# Picking out one of the crystals that contain gallium by its maximum zone-centre phonon frequency without LO shift

The task here is to pick out, from 9 crystals that contain gallium, one with a maximum zone-centre phonon frequency without LO shift of 388.6 cm⁻¹ to within 10.0 cm⁻¹. The maximum zone-centre phonon frequency without LO shift is calculated one crystal after another, using PET-MAD-S 1.6 in UPET 0.3.1. For reference, the mean atomic mass of each candidate, known beforehand:

| candidate | mean atomic mass (u) |
|---|---|
| GaInAsN (Cm) | 68.4 |
| GaInSb2 (R3m) | 107.0 |
| AlGa4AsN6 (P3m1) | 38.7 |
| GaInP2 (P-4m2) | 61.6 |
| Al2GaIn2P5 (R3m) | 50.8 |
| Al3Ga2Sb5 (I-4m2) | 82.9 |
| GaIn5SbP5 (Pmm2) | 76.7 |
| GaInAs2 (P-4m2) | 83.6 |
| Ga2InAsN2 (Imm2) | 59.5 |

For crystals that contain gallium, previous results show the maximum zone-centre phonon frequency without LO shift is mostly lower where the mean atomic mass is higher. We use this to pick the next candidate.

Candidate 1 is Al3Ga2Sb5, with a maximum zone-centre phonon frequency without LO shift of 331.2 cm⁻¹.

The result is below the target, so the next candidate should have a lower mean atomic mass. GaIn5SbP5 has 76.7 u and comes out at 337.8 cm⁻¹.

That's too low, so next is a crystal with a lower mean atomic mass: GaInAsN, at 68.4 u. It gives 573.9 cm⁻¹.

Nothing found after three runs. The goal was 388.6 cm⁻¹, and the results point to a mean atomic mass somewhere between 68.4 u and 76.7 u. No candidate left to try sits in that range. The nearest value came from GaIn5SbP5, with 337.8 cm⁻¹.